### Finding the thickness of a film with (10-10) faces that gives TaAl (R-3m) a target mean nearest-neighbour distance

The aim is to find the thickness of a film with (10-10) faces that brings the mean nearest-neighbour distance of TaAl (R-3m) to 2.72 Å, with a tolerance of 0.01 Å. Runs were done with PBE in VASP 6.6.1. Runs can only be performed at the following settings: 4.2, 5.1, 5.9 and 6.7 Å.

A first calculation was made at 5.9 Å, giving 2.74 Å.

This is too high, and from one run the direction to go is not known, so a second run is made at 4.2 Å. It gives 2.70 Å.

Since the target falls between the values obtained at 4.2 Å and 5.9 Å, a run at 5.1 Å was made, giving 2.72 Å.

With this, the tolerance is satisfied and the search was stopped.